The question here is which share of In replaced by Ga sets the density of InP (zinc blende) to 4.42 g/cm³, within 0.03 g/cm³, and we answer it with PBEsol calculations in VASP. Only the settings 0, 25, 50, 75 and 100 % are open to calculation.

The search begins at 75 %, where the result is 4.36 g/cm³. The result falls short of the target, but one run alone does not indicate the direction. A second run at 25 % gives 4.66 g/cm³.

The target lies between the results at 25 % and 75 %, so we try 50 %, which lies between them, and obtain 4.52 g/cm³. The target of 4.42 g/cm³ lies between the results for 50 % and 75 %, two neighbouring settings, but neither result falls within the tolerance. The closer of the two is 75 %, with 4.36 g/cm³. A straight line between both results reaches the target at about 66 %.